# The ionisation energy of films that contain selenium: a search for a target value

Which of 14 films that contain selenium has an ionisation energy of 4.92 eV, within 0.06 eV? To find out, the ionisation energy is calculated for one candidate at a time with PBEsol in VASP 6.6.1. From earlier calculations, we know the band gap of each candidate. The values are collected in the table below.

```
candidate           crystal structure                   film  band gap (eV)
ZnCdSe2(010)                       Cm                 10.3 Å          1.563
Zn5Se2S3(11-20)                   R3m                  3.9 Å          2.811
MnHgSeS(11-20)                   P3m1                  6.2 Å          0.251
Pb3SeS2(11-20)                  P-3m1                  8.4 Å          1.184
Zn4CdTe2Se3(11-20)                R3m                  8.3 Å          1.648
SrSe(110)                   rock salt                  6.6 Å          1.109
Cd5HgTe3Se3(010)                   Cm                  6.7 Å          1.212
MgCd2Te2Se(010)                    Cm                 11.2 Å          1.656
Cd2SeS(110)                         –  9 Å, S at the surface          1.368
Ge4Te2SeS(010)                     Cm                 10.0 Å          0.590
Ga2SeS(100)                    Pmn2_1                  9.3 Å          1.292
Sn3Te2Se(11-20)                 P-3m1                  4.4 Å          0.961
Zn3SeS2(11-20)                    R3m                  5.8 Å          2.520
HgSe(10-10)                  wurtzite                  3.8 Å          0.840
```

Earlier results for films that contain selenium show that those with a larger band gap mostly have a higher ionisation energy as well. This trend guides the choice of which candidate to try next. Our first calculation is for Cd2SeS(110), and it returns an ionisation energy of 5.85 eV. Because the last value is too high, the next candidate should have a smaller band gap. MnHgSeS(11-20), at 0.251 eV, is chosen and yields 4.91 eV. This is within the tolerance around the target of 4.92 eV, so the crystal sought has been found.